Calculations with PBE, carried out in VASP 6.6.1, were used to determine the biaxial strain in the (0001) plane at which the effective electron mass of NaLiTaNbO6 (R3) equals 1.577 mₑ within 0.009 mₑ. The search is restricted to the computed settings, namely -2.4, -1.6, -0.8 and 0 %.

The run at 0 %, the first of the series, gives 1.394 mₑ. A value that is too low at the outermost setting leaves only one direction open. This was the outcome of the first run, and the search continued with −1.6 %, which gave 1.488 mₑ. From the last two points, a linear estimate puts the target at roughly −3.11 %. The nearest setting is −2.4 %, where the result is 1.574 mₑ. The search therefore ends, having required three runs in total.

A complete list of the runs described above follows, arranged in the order of execution.

```
strain (%)  electron mass (mₑ)
0                        1.394
−1.6                     1.488
−2.4                     1.574
```